Among 11 crystals of space group Pm, we search for a density of 8.000 g/cm³, with a tolerance of 0.300 g/cm³. The density is calculated for one candidate after another, with SevenNet-0 in SevenNet.

Below is the known mean atomic mass for each candidate.

```
candidate    mean atomic mass (u)
InBSbAs                     80.58
Ge3P2N2                     43.98
Mg4Se3S                     45.77
PdPt3SiGe3                 117.20
La3In4BiO12                 63.85
Al2GaInN4                   36.82
Hf2Ta3CrSb2                149.42
HfCo2Si4Ge                  60.17
Si5Ge8Sn6C                  72.29
TaNbAsP                     94.94
PdPt3Si2Ge2                111.64
```

Among crystals of space group Pm, a higher mean atomic mass mostly goes with a higher density. This is known from earlier results. It guided my choice. The search begins with PdPt3SiGe3. Its density is 11.832 g/cm³. The value is too high, so the next crystal needs a lower mean atomic mass. We try InBSbAs (80.58 u) and get 5.843 g/cm³. Fitting a straight line to the last two results, we expect the target at a mean atomic mass of about 93.77 u. The best match left is TaNbAsP, with 94.94 u. This gives 9.269 g/cm³. The closest result was TaNbAsP's, at 9.269 g/cm³. It is still outside the range where the wanted crystal should be. That range is 80.58 u to 94.94 u for the mean atomic mass, based on the results so far and the search rule. No untried candidate falls inside it, so the search ends here.